The aim is a lattice parameter c of 8.1800 Å for YbWSnO6 (P4mm), with a tolerance of 0.0100 Å. The required pressure is located by a series of SevenNet-0 calculations in SevenNet. The settings considered here are restricted to 0, 3, 6 and 9 GPa.

An initial run is made at 6 GPa and results in 8.0347 Å.
It is known that pressure usually shortens the lattice parameters. With the current value too low, the calculation was therefore repeated at 3 GPa, which yielded 8.0981 Å.
A linear estimate from the last two runs places the target near −0.9 GPa. The closest setting available is 0 GPa, and it yields 8.1743 Å.
The result is therefore sufficiently close to the target of 8.1800 Å, and no further runs were needed.